The aim is to find the biaxial strain in the (001) plane at which the volume per atom of Al6Ni2PtRh3 (P4mm) reaches 12.86 Å³, within 0.01 Å³. This is determined with PBEsol calculations in GPAW. Runs are available at -2.25, -1.5, -0.75 and 0 % and at no intermediate or further settings.

A first run at 0 % results in 12.98 Å³.

So far the result is too high. From physics, stretching a crystal usually gives it more volume. Accordingly, -0.75 % was run next, and it gave 12.95 Å³.

Since the value moved toward the target but did not reach it, the next run is at -1.5 %, further in the same direction. It gives 12.90 Å³.

The straight line through the two most recent results crosses the target at about -2.10 %. At -2.25 %, the nearest setting available, the result is 12.86 Å³.

The result is within the tolerance, which ends the search. In total, four runs were needed.